**Screening films that contain sodium by ionisation energy**

The question is which of 9 films that contain sodium reaches an ionisation energy of 8.102 eV, within 0.200 eV. I compute the candidates one by one with PBEsol in VASP. The mean nearest-neighbour distance of each candidate is known from earlier calculations and is listed below.

```
candidate        crystal structure                    film  mean nearest-neighbour distance (Å)
Na3SbS4(001)                 I-43m                  14.2 Å                                2.557
NaSb(001)                   P2_1/c                  16.4 Å                                3.031
NaMoO3F(010)                P2_1/m                   7.4 Å                                1.903
NaLiCl2(110)                     –  7 Å, Na at the surface                                2.543
Na2CuF4(010)                P2_1/c                   9.2 Å                                1.997
NaReO4(001)                 I4_1/a                   8.7 Å                                1.869
Na2CdSnSe4(010)               C2/m                   9.9 Å                                2.680
NaZnP(100)                  P4/nmm                   6.0 Å                                2.560
Na5Br2Cl3(100)                C2/m                  13.6 Å                                2.775
```

Earlier results for films that contain sodium show that those with a larger mean nearest-neighbour distance mostly have a lower ionisation energy. I used this to choose among the candidates.

I start with Na3SbS4(001), whose ionisation energy comes out at 6.147 eV. The last result falls short, so I turn to Na2CuF4(010), whose mean nearest-neighbour distance of 1.997 Å is smaller. This gives 5.435 eV. The result for Na2CuF4(010) moved away from the target, against the rule of thumb, so the mean nearest-neighbour distance is not all that counts. I continue the search. Since the value is below the target, I choose NaReO4(001), whose mean nearest-neighbour distance is smaller at 1.869 Å. Its result is 8.047 eV. So this crystal is the one I was looking for, found after three runs.